We look for the biaxial strain in the (0001) plane that gives TiMo3Te4Se4 (P3m1) a volume per atom of 21.992 Å³, within 0.070 Å³. Each run is a PBE+D3(BJ) calculation in VASP. Runs were possible at a fixed set of settings only. These were -2, -1, 0, +1 and +2 %.

A first calculation at −1 % gives 21.803 Å³. The current value is too low. Here the physics helps, since stretching a crystal usually gives it more volume. The next setting is therefore +1 %. It gives 22.472 Å³. A linear estimate from the last two results points to about −0.4 %. We run the closest setting, 0 %, and get 22.143 Å³. The best the search can offer is 0 %, with 22.143 Å³. It is not within the tolerance. The target of 21.992 Å³ lies between the results for the neighbouring settings −1 % and 0 %. On a straight line between those results, it would be reached at about −0.4 %.